### Which of the crystals of space group P2 that contain oxygen has the wanted mean nearest-neighbour distance

Which of 15 crystals of space group P2 that contain oxygen has a mean nearest-neighbour distance of 1.9562 Å, within 0.0070 Å? Candidates are calculated one at a time with PBEsol in Quantum ESPRESSO. The mean atomic mass of each candidate is already known and is listed below.

```
candidate   mean atomic mass (u)
LaYTaNbO8                     52
Hf2TiTaO8                     59
AuW2SbO8                      68
SiGe2SnO8                     35
TiSiCO6                       20
ZnCuW2O8                      52
Si3SnO8                       28
CdCuW2O8                      56
Ti3GeO8                       29
ScTaNbAlO8                    39
Ge3SnO8                       39
CdHgW2O8                      67
Si2GeSnO8                     31
TaNbIn2O8                     53
Nb2GaInO8                     42
```

Guiding the choice: in earlier results for crystals of space group P2 that contain oxygen, those with a higher mean atomic mass mostly had a larger mean nearest-neighbour distance. A first calculation on Hf2TiTaO8 returns 1.9696 Å. With the value too high, TaNbIn2O8 comes next for its lower mean atomic mass of 53 u, and it gives 1.9597 Å. This is the crystal we were looking for, so the search stops here.